This search covers 10 crystals that contain nitrogen. The aim is a shear modulus of 140.55 GPa, with a tolerance of 5.00 GPa, and the shear modulus is computed with PET-MAD-S 1.6 in UPET 0.3.1 for one candidate at a time. For each candidate, the formation energy is known from previous calculations, as listed below.

```
candidate   structure  formation energy (eV/atom)
ScGaIn4N6          Cm                       -0.49
Li2GeN2        I4/mmm                       -0.22
Al3InAs2N2         Pm                       -0.55
Ti2Nb3N5         C2/m                       -1.50
InBN2           P-4m2                       -0.09
Ti4MoC2N3         R3m                       -1.36
CsCd4AsN2      P4/mmm                        0.21
Ti5SnN6          C2/m                       -1.48
In4As2PN        P-42m                       -0.20
Hf2SN2       P6_3/mmc                       -2.03
```

Among crystals that contain nitrogen, a higher formation energy has mostly gone together with a lower shear modulus in earlier results. That trend helps decide which candidate to try next. The first candidate is Ti5SnN6, and its shear modulus comes out as 165.28 GPa. The target lies lower, so we went to a crystal with a higher formation energy: Ti4MoC2N3, at -1.36 eV/atom, which gives 143.02 GPa. This crystal meets the target within the tolerance, so no further candidates were needed after two runs.